At which strain along [1-100] under uniaxial stress does the volume per atom of SiC (R3m) reach 10.30 Å³, within 0.02 Å³? I answer this with PBEsol calculations in VASP 6.6.1. In this workflow I am limited to the settings -3, -1.5, 0, +1.5 and +3 %.

My first run is at 0 % and gives 10.35 Å³.

So far the result has been too high. Stretching a crystal usually gives it more volume, which is why I chose −1.5 % for the next run. The result was 10.24 Å³. No setting meets the target. Settings −1.5 % and 0 % are neighbours, and 10.30 Å³ falls between their results, yet both miss by more than the tolerance. I report 0 % as the closest, at 10.35 Å³, and note that linear interpolation puts the target near −0.7 %.